To identify a crystal with an effective hole mass of 1.018 mₑ (tolerance 0.070 mₑ) among 11 sheets that contain selenium, candidates were calculated sequentially with LDA in SIESTA 5.4.2. Values of minimum direct gap for each candidate, from earlier calculations, are listed below.

| candidate | form | minimum direct gap (eV) |
|---|---|---|
| PtSnSe2S2 | single layer | 1.40 |
| In2SeS | 3 layers | 1.01 |
| In4Te2SeS | single layer | 1.50 |
| HfSeS | single layer | 1.44 |
| GeSe | single layer | 0.97 |
| ZrHfSe4 | single layer | 0.35 |
| HfPtSe3S | 2 layers | 0.53 |
| MoSe2 | single layer | 1.61 |
| Al2SeS | single layer | 2.65 |
| WMoSe4 | 2 layers | 1.40 |
| Hf3TeSeS4 | single layer | 1.16 |

Among sheets that contain selenium, a larger minimum direct gap has mostly been found together with a larger effective hole mass in earlier results. This trend is used to select candidates. The first candidate is Hf3TeSeS4. Its effective hole mass comes out as 0.206 mₑ. Since the value is below the target, MoSe2 is chosen next for its larger minimum direct gap of 1.61 eV. It yields 0.691 mₑ. The result falls short of the target. The next candidate has a larger minimum direct gap: Al2SeS (2.65 eV), which gives 3.098 mₑ. The search terminates here, after three runs, with no crystal found. The current results, read against the search rule, indicate a minimum direct gap between 1.61 eV and 2.65 eV for the wanted crystal. No remaining candidate has a minimum direct gap within these limits. The closest computed value was 0.691 mₑ, for MoSe2.